## Crystals of four elements with a chosen elastic constant C44

Target: an elastic constant C44 of 146.7 GPa, within 6.0 GPa. Candidates: 13 crystals of four elements. Method: PET-MAD-S 1.6 in UPET 0.3.1, one calculation at a time. Earlier calculations give the mean nearest-neighbour distance of each candidate:

```
candidate            mean nearest-neighbour distance (Å)
Mg3Zn3Se2S4 (R3)                                   2.388
GaIn2SbAs2 (I-4m2)                                 2.605
La2MgInAg4 (P4/mmm)                                3.118
AlInB2N4 (R3m)                                     1.681
BaSrMg4P4 (P-3m1)                                  2.734
ZrV5CN5 (P3m1)                                     2.065
Ca3Ag3SbP2 (P-6)                                   2.814
Ga2In4Sb3P3 (P3m1)                                 2.577
Cd4TeSeS2 (P-4m2)                                  2.610
CsKTeCl6 (F-43m)                                   2.802
Ti3Mo3C2N4 (P-3m1)                                 2.172
MgZn5Te5S (P3m1)                                   2.583
Rb2LiRhBr6 (P-3m1)                                 2.745
```

For crystals of four elements, a larger mean nearest-neighbour distance mostly goes with a lower elastic constant C44. We use this to pick the next candidate.

First candidate: Ca3Ag3SbP2, giving 39.8 GPa.

The result is below the target. So the next pick is ZrV5CN5, with a smaller mean nearest-neighbour distance of 2.065 Å. It gives 148.6 GPa.

This crystal matches the target 146.7 GPa. The search stops after two runs.